We want to find the pressure at which Li2Te (antifluorite) has a volume per atom of 20.1 Å³, with a tolerance of 0.2 Å³. To do this, we run r2SCAN calculations in the unnamed code at several settings. Only a fixed set of settings is available for the runs, namely 0, 2, 4 and 6 GPa.

Our first calculation is at 0 GPa. The result is 23.0 Å³. The result so far is too high. Since pressure lowers the volume per atom, the next setting should lie on the side that corrects this, so we ran 4 GPa, which gave 20.5 Å³. The last step went the right way, but not far enough, so we go further, to 6 GPa. This gives 19.6 Å³. No available setting gives a result within the tolerance. The neighbouring settings 4 GPa and 6 GPa bracket the target of 20.1 Å³, yet both miss it. Of the two, 4 GPa comes closest, at 20.5 Å³. Interpolating linearly between them, we would expect the target near 4.9 GPa.